We look for the biaxial strain in the (10-10) plane at which Ru (hcp) has a volume per atom of 14.206 Å³. A deviation of up to 0.020 Å³ is accepted. Each run is a PBE calculation with VASP 6.6.1. The list of possible settings is fixed: 0, +0.75, +1.5 and +2.25 %. Runs at other settings are not possible.

The search begins at 0 %, with a result of 13.755 Å³. So far the result is too low. From physics, stretching a crystal usually gives it more volume. The next setting is chosen on the side this points to. +0.75 % gives 13.900 Å³.

Drawing a straight line through the last two results gives about +2.33 %. The next run is at +2.25 %, the nearest option. The result is 14.193 Å³. This matches 14.206 Å³ within the tolerance. No further runs are needed.